Matching a target density within crystals of space group P-6m2

To find which of 12 crystals of space group P-6m2 has a density of 12.41 g/cm³ within 0.40 g/cm³, candidates are calculated one at a time with PBEsol in the unnamed code.

The candidates and their known mean atomic mass are as follows:

```
candidate,mean atomic mass (u)
Nb2MoCN2,54
Na3BrCl2,37
Zn2SbI,95
Ru5Mo,100
Na2VCS,28
TaVCO,65
In2CdGeO6,51
In2CdSiO6,47
NaIn2TlC2,80
TiW3N4,82
Fe3Mo3Sn2,87
Ti2BrN,47
```

The choice is guided by a trend seen in earlier results for crystals of space group P-6m2: those with a higher mean atomic mass mostly show a higher density.

Starting with TaVCO, the density comes out at 9.37 g/cm³. To bring the value up, a crystal with a higher mean atomic mass is chosen: Fe3Mo3Sn2, at 87 u. It gives 9.42 g/cm³. The value falls short of the target. Next is Ru5Mo, which has a higher mean atomic mass (100 u), and it gives 12.19 g/cm³. Since the value is within the tolerance, this crystal is the answer, and no further crystals need to be checked.